Question: which of the 10 crystals of space group Imm2 reaches a maximum zone-centre phonon frequency without LO shift of 278.94 cm⁻¹, within 20.00 cm⁻¹? It is answered by calculating one candidate at a time with MACE-MPA-0 in MACE. From earlier calculations, the candidates have the mean nearest-neighbour distances shown in the table.

```
candidate  mean nearest-neighbour distance (Å)
TaNbP2                                   2.515
LuYAl2O6                                 1.964
W3MoC4                                   2.188
TaNbWC3                                  2.199
CoNiPdSi6                                2.351
Ni3Pd                                    2.531
CrW2CN2                                  2.051
MgZn2Se3                                 2.508
Zn4CdO5                                  2.024
Si9Sn5                                   2.499
```

For crystals of space group Imm2, earlier results suggest that a larger mean nearest-neighbour distance mostly comes with a lower maximum zone-centre phonon frequency without LO shift. The candidates are picked with this in mind.

Starting with Si9Sn5, the result is 401.86 cm⁻¹.

Above the target: a larger mean nearest-neighbour distance is needed, and Ni3Pd, at 2.531 Å, gives 266.56 cm⁻¹.

The search therefore ends here, after two runs, with the crystal that reaches 278.94 cm⁻¹.